**In-plane stress of Si2GeN4 (Cc) as a function of biaxial strain in the (010) plane**

At which biaxial strain in the (010) plane does Si2GeN4 (Cc) attain an in-plane stress of -2.2 GPa, to within 0.5 GPa? This was determined from PET-OMAD-S calculations performed with UPET 0.3.1. Calculations are available only at the following settings: -1, -0.5, +0.5 and +1 %.

We began at +1 %, which yields 4.7 GPa. Because more stretching needs more tensile stress, a value that is too high indicates on which side the target lies. The next run was therefore made at +0.5 % and yielded 2.3 GPa. The straight line through the last two points meets the target at roughly -0.44 %. We therefore ran -0.5 %, the nearest available setting, and obtained -2.5 GPa. This agrees with the target of -2.2 GPa within the tolerance, and the search ends after three runs.